The aim is a mean nearest-neighbour distance of 2.010 Å for GaBPN (P3m1), within 0.001 Å, and the pressure needed for it is determined by calculation (r2SCAN+rVV10, VASP 6.6.1). For this question, results can be obtained at 0, 2, 4 and 6 GPa only.

A first run was made at 0 GPa, giving 2.030 Å. It is known that pressure usually brings the atoms closer together. As the current value is too high, 4 GPa is chosen for the next run, and a value of 2.016 Å is obtained. Drawing a straight line through the last two results gives about 5.7 GPa for the target. At 6 GPa, the nearest setting available, 2.010 Å was found. This agrees with the target of 2.010 Å within the tolerance. The search is therefore completed, after three runs.